The task is to pick out, from 9 crystals that contain strontium, one that has a density of states near the Fermi level of 0.30 states/eV per atom within 0.01 states/eV per atom. We calculate the density of states near the Fermi level for a single candidate at a time with rSCAN, run in VASP. The structures used here were not relaxed with the same method but had been relaxed beforehand with PBEsol. The following table lists the candidates together with their mean atomic mass, which is already known.

```json
[
  {"candidate": "SrYIr4C4 (F222)", "mean atomic mass (u)": 99},
  {"candidate": "SrRuO3 (cubic perovskite)", "mean atomic mass (u)": 47},
  {"candidate": "SrMn2PbO6 (Fm-3m)", "mean atomic mass (u)": 50},
  {"candidate": "Sr2Fe2S2OF2 (I4/mmm)", "mean atomic mass (u)": 45},
  {"candidate": "Sr2ZrRuO6 (P4/mmm)", "mean atomic mass (u)": 46},
  {"candidate": "Sr2ZrNbO6 (P4/mmm)", "mean atomic mass (u)": 46},
  {"candidate": "SrSnTe3 (P6_3/mmc)", "mean atomic mass (u)": 118},
  {"candidate": "SrSnSe3 (P6_3/mmc)", "mean atomic mass (u)": 89},
  {"candidate": "SrCu2Ge2 (I4/mmm)", "mean atomic mass (u)": 72}
]
```

To choose among the candidates, we rely on earlier results for crystals that contain strontium. In those, a higher mean atomic mass has mostly been accompanied by a higher density of states near the Fermi level.

1. For SrRuO3, the first candidate, the result is 0.23 states/eV per atom.
2. The result is too low. Following our rule, we turn to SrMn2PbO6, which has a higher mean atomic mass of 50 u, and obtain 0.18 states/eV per atom.
3. Contrary to the rule, SrMn2PbO6 takes us further from the target. Clearly the mean atomic mass alone does not decide the outcome, so we carry on. Since the result is too low, the next candidate should have a higher mean atomic mass. SrSnSe3, at 89 u, gives 0.35 states/eV per atom.
4. Estimate by straight line: mean atomic mass ≈ 78 u. Next SrCu2Ge2 (72 u): 0.30 states/eV per atom.

With this result we have found the crystal we were after, and no further calculations are needed. In total, the search for 0.30 states/eV per atom took four runs.